The question is simple to state: what biaxial strain in the (001) plane gives NiAuSn8 (C222) a mean nearest-neighbour distance of 2.7474 Å, to within 0.0010 Å? Calculations with PET-OMat-S in UPET provide the answer. I can only run the calculation at the following settings: -3, -2, -1 and 0 %.

My first run is at 0 %. The result is 2.7631 Å.

My result is too high at this point. Since stretching a crystal usually moves its atoms apart, the next setting should be −1 %. It gives 2.7555 Å.

A linear estimate based on the last two runs gives about −2.1 %. Since −2 % is the nearest setting available, I run it and find 2.7476 Å.

With this I have reached 2.7474 Å within the tolerance, after three runs in all.

For reference, here are all the runs from this section, in the order I carried them out.

```
strain (%)  mean nearest-neighbour distance (Å)
0                                        2.7631
−1                                       2.7555
−2                                       2.7476
```